In this exercise, the band gap of 10 crystals of space group P4/nmm that contain oxygen is calculated one at a time with LAK in VASP until one comes within 0.070 eV of 1.434 eV. Before these calculations, the structures had been relaxed with another method, rev-vdW-DF2. The mean atomic mass of each candidate is already known and is listed below:

```
candidate  mean atomic mass (u)
GePbO2                     78.0
PbO                       111.6
SnPbO2                     89.5
CdPbO2                     87.9
CuGeO2                     42.0
GeSnO2                     55.8
ZnPbO2                     76.1
CuPbO2                     75.7
MgSn2O3                    51.6
ZnPtO2                     73.1
```

Among crystals of space group P4/nmm that contain oxygen, earlier results show that a higher mean atomic mass mostly goes with a larger band gap. We use this to choose the next candidate.

1. The first candidate is CuGeO2, with a band gap of 0.000 eV.
2. That is too low, so the next candidate should have a higher mean atomic mass: CdPbO2, with 87.9 u. It gives 1.656 eV.
3. Next, a linear estimate from the last two results gives a mean atomic mass of about 81.7 u, so GePbO2 (78.0 u) is calculated. It gives 1.446 eV.

This crystal matches the target of 1.434 eV within the tolerance, so it is the one we were looking for.